Biaxial strain in the (100) plane as a handle on the minimum direct gap of KAsO2 (Pbcm)

Here's a search for the biaxial strain in the (100) plane at which KAsO2 (Pbcm) has a minimum direct gap of 5.964 eV (tolerance 0.005 eV). All runs are PBE0@PBE, done in GPAW 26.7.0. Before these calculations, the structures had been relaxed with PBEsol, which is another method. Keep in mind that runs are only possible at -2, -1, 0, +1 and +2 %, so the answer has to be one of those settings.

The first run, at 0 %, gives 5.903 eV. The value is below the target, but a single run doesn't show the direction. A second run at +2 % gives 5.975 eV. The results at 0 % and +2 % bracket the target. Running at +1 %, between the two, gives 5.962 eV. Good enough, as it's inside the tolerance, and the search ends there.